Among 12 crystals of space group P4/mmm, which one has a volume per atom of 22.432 Å³, to within 0.600 Å³? Candidates are calculated one after the other with PBEsol in GPAW.

The known values of mean atomic mass for the candidates are given below.

| candidate | mean atomic mass (u) |
|---|---|
| CoNiSi2 | 43.4 |
| Cs2LiSbCl6 | 60.7 |
| InAg6Pb | 121.2 |
| InPd2Sn | 111.6 |
| Ti5Cu3 | 53.7 |
| ScAlAs2 | 55.4 |
| CoPd | 82.7 |
| InAlN2 | 42.5 |
| Ba2TaVO6 | 60.3 |
| NaLiICl | 48.1 |
| ZrHfSe4 | 97.6 |
| NaLaNb2O6 | 44.4 |

In earlier results for crystals of space group P4/mmm, those with a higher mean atomic mass have mostly shown a larger volume per atom. The search makes use of this relation when selecting candidates. NaLaNb2O6 is taken as the first candidate. The calculated volume per atom is 12.692 Å³. This is too low, so a crystal with a higher mean atomic mass is chosen next: ZrHfSe4, with a mean atomic mass of 97.6 u. It gives 22.788 Å³. This is the crystal that was sought, and the search concludes here.